Runs with PBEsol in VASP 6.6.1 were made to find the share of S replaced by Se at which TaCu3S4 (P-43m) had a volume per atom of 20.0 Å³, within 0.1 Å³. Runs were possible only at the following settings: 0, 25, 50, 75 and 100 %.

At 50 %, the first run gave 21.0 Å³. The result was too high. With only one point, the direction was unknown, so 100 % was tried next, and it gave 22.0 Å³.

The previous step moved away from the target, so the search turned to 0 %, on the other side. This gave 20.1 Å³. The tolerance was met at this point, and the search ended.